This section follows a search through 12 films that contain gallium for a band gap of 1.40 eV, with a tolerance of 0.08 eV, where each candidate was calculated in turn with PBE in the unnamed code. The following table gathers the mean nearest-neighbour distance of the candidates, taken from earlier calculations.

| candidate | crystal structure | film | mean nearest-neighbour distance (Å) |
|---|---|---|---|
| AlGaIn2P4(11-20) | P3m1 | 10.1 Å | 2.43 |
| BaCaGa4P4(11-20) | P-3m1 | 3.9 Å | 2.43 |
| Ga2TeS2(100) | I4_1md | 14.5 Å | 2.38 |
| Ga4SbAsP2(11-20) | R3m | 4.1 Å | 2.38 |
| Sc2Ta2GaAs(110) | F222 | 6.8 Å | 2.71 |
| YTaGa6(100) | I4mm | 8.0 Å | 2.77 |
| Al2Ga3AsP4(11-20) | R3m | 3.9 Å | 2.32 |
| GaPt(001) | P2_13 | 5.0 Å | 2.53 |
| Ga4SbAs2P(010) | Cm | 4.1 Å | 2.41 |
| Al2GaAsP2(010) | Imm2 | 17.8 Å | 2.39 |
| LuGaO3(11-20) | R3c | 5.4 Å | 1.97 |
| GaCuO2(10-10) | P6_3/mmc | 10.5 Å | 1.89 |

For films that contain gallium, previous results indicate that the band gap is mostly smaller when the mean nearest-neighbour distance is larger, and the search made use of this. For Sc2Ta2GaAs(110), the first candidate, the calculated band gap is 0.00 eV. Since the result lies below the target, the next candidate has a smaller mean nearest-neighbour distance. It is Al2Ga3AsP4(11-20), at 2.32 Å, and it gives 1.98 eV. Being too high, the result leads to GaPt(001), a candidate with a larger mean nearest-neighbour distance of 2.53 Å. Its calculation gives 0.00 eV. To raise the value, the search moves to a smaller mean nearest-neighbour distance and takes Ga2TeS2(100) (2.38 Å), which gives 1.81 eV. Drawing a straight line through the last two points gives a mean nearest-neighbour distance of roughly 2.41 Å for the target, and the nearest remaining candidate, Ga4SbAs2P(010) (2.41 Å), yields 1.45 eV. That matches 1.40 eV within the tolerance, so this crystal is the one being looked for.